### Protocol: setting the lattice parameter a of LiZnB2 (P-6m2) through the pressure

The aim of this experiment is to find the pressure at which LiZnB2 (P-6m2) has a lattice parameter a of 3.780 Å, with a tolerance of 0.006 Å. The runs use SevenNet-l3i5 in SevenNet. Calculations are available only at the following settings: 0, 2, 4 and 6 GPa.

The first run, at 0 GPa, gives 3.902 Å. So far the result is too high. It is known that pressure usually shortens the lattice parameters. The search therefore continues with 2 GPa, and the calculation returns 3.852 Å.

A linear estimate from the last two points puts the target near 4.9 GPa, so the run is made at 4 GPa, the closest setting available, and gives 3.813 Å. A straight line through the last two runs reaches the target at about 5.7 GPa. The nearest available setting is 6 GPa, which gives 3.782 Å. This meets the target of 3.780 Å: at 6 GPa the value is 3.782 Å. The search took four runs.